Finding a crystal with a wanted transverse speed of sound among crystals of three elements

There are 14 crystals of three elements to choose from, and the one wanted has a transverse speed of sound of 4.477 km/s, to within 0.100 km/s. Its transverse speed of sound is found by calculations with PET-MAD-S 1.6 in UPET, done for one candidate after another.

The table below lists the mean nearest-neighbour distance of each candidate, taken from earlier calculations.

\begin{tabular}{lr}
\hline
candidate & mean nearest-neighbour distance (Å) \\
\hline
Cu3AuSn4 (C2) & 2.60 \\
MgReN2 (P6\_3/mmc) & 2.12 \\
LaSnPb2 (P4/mmm) & 3.41 \\
CuAu2Sn3 (P6\_3/mmc) & 2.70 \\
NbV5Sn2 (P-4m2) & 2.54 \\
Al3CuAg (P3m1) & 2.52 \\
InAg2Au (P-3m1) & 2.89 \\
ZnCdSe2 (P-4m2) & 2.52 \\
YSc4N5 (I4/m) & 2.21 \\
Ta3VC4 (Pm-3m) & 2.20 \\
Zr4TiC5 (C2/m) & 2.29 \\
NaAsF4 (Cmmm) & 2.07 \\
TiVSi2 (R-3m) & 2.46 \\
ScAlN2 (P-4m2) & 1.97 \\
\hline
\end{tabular}

Earlier results for crystals of three elements show that those with a larger mean nearest-neighbour distance mostly have a lower value of the transverse speed of sound. This was used to guide the choice of candidates. The first calculation is for Ta3VC4 and gives 3.495 km/s. This is too low, so the next candidate has a smaller mean nearest-neighbour distance: ScAlN2, with 1.97 Å. It gives 4.514 km/s. Since this lies within the tolerance, this crystal is the one being searched for.